Calculations with GLLB-SC (GPAW) were run on one candidate after the other to find which of 8 crystals of two elements has a minimum direct gap of 3.231 eV, with a tolerance of 0.200 eV. Before these calculations, the structures had been relaxed with PBE+D3(BJ). Below, the candidates are listed together with their mean atomic mass, which is known beforehand.

| candidate | structure | mean atomic mass (u) |
|---|---|---|
| MgCl2 | R-3m | 31.74 |
| SnSe2 | Ibam | 92.22 |
| BiS2 | C2/m | 91.03 |
| HfO2 | CdI2 type | 70.16 |
| GeSe2 | Ibam | 76.86 |
| SnO | Cmc2_1 | 67.35 |
| AuBr | P4_2/ncm | 138.44 |
| SiSe2 | Ibam | 62.01 |

For crystals of two elements, earlier results indicate that the minimum direct gap is mostly smaller where the mean atomic mass is higher. This relation was used to choose candidates. For GeSe2, the first candidate, the result is 1.731 eV. Since the value is below the target, the next choice is SiSe2, whose mean atomic mass is lower at 62.01 u. The result is 3.231 eV. This crystal is therefore the one sought, and the search ends here.